Calculations with PBEsol in VASP 6.6.1 were made to find at which pressure the minimum direct gap of ZrTi2GeO8 (Cm) would come to 3.01 eV, with a tolerance of 0.01 eV. Calculations could be performed at 0, 2.5, 5 and 10 GPa, and at these settings alone.

At 0 GPa, the first calculation yielded 2.95 eV.

A value that was too low came from the first run, which had used the outermost setting. This left settings on a single side, and the run with 2.5 GPa that came next gave 2.98 eV.

A straight line through the last two runs reached the target at about 5.0 GPa. The nearest available setting was 5 GPa, which gave 3.01 eV.

It fell within the tolerance, so the search stopped at this point.